**Change in volume per atom among calcium-doped crystals that contain phosphorus**

Among 8 calcium-doped crystals that contain phosphorus, one is sought whose change in volume per atom equals 0.9 %, to within 0.1 %. Candidates are calculated one after another with r2SCAN, using the unnamed code. Earlier calculations provide the distance to the site's neighbours of each candidate, as listed in the following table.

```
candidate     crystal structure                                                               defect  mean distance to neighbours (Å)
Na2Ge3P3                   C2/m                                           Ca-doped, cell of 32 atoms                             3.35
Lu4Sb3P                   Pm-3m                                           Ca-doped, cell of 32 atoms                             3.03
KMgP                       Cmme  Ca-doped, −4.5% biaxial strain in the (110) plane, cell of 24 atoms                             3.43
Sr4Sn2BiSbP4               I4mm                                           Ca-doped, cell of 24 atoms                             3.10
Na2PS3                     C2/m                                           Ca-doped, cell of 36 atoms                             2.85
YP5                      P2_1/m                                           Ca-doped, cell of 36 atoms                             3.04
GaP                 zinc blende                                           Ca-doped, cell of 32 atoms                             2.69
MgSnAsP              I2_12_12_1                                           Ca-doped, cell of 40 atoms                             2.79
```

Earlier results for calcium-doped crystals that contain phosphorus show that those with a larger distance to the site's neighbours mostly have a smaller change in volume per atom, and this tendency guides the choice of candidates.

The first candidate is Ca-doped GaP, and its change in volume per atom comes out at 3.1 %.

Because this value is above the target, the next calculation concerns Ca-doped YP5, whose distance to the site's neighbours is larger, at 3.04 Å. It returns 0.4 %.

The last two results, taken along a straight line, suggest a distance to the site's neighbours near 2.98 Å. Among those not yet calculated, Ca-doped Lu4Sb3P comes closest at 3.03 Å. Its result is 0.9 %.

The result matches the target of 0.9 %, so this crystal is the one sought, found after three runs.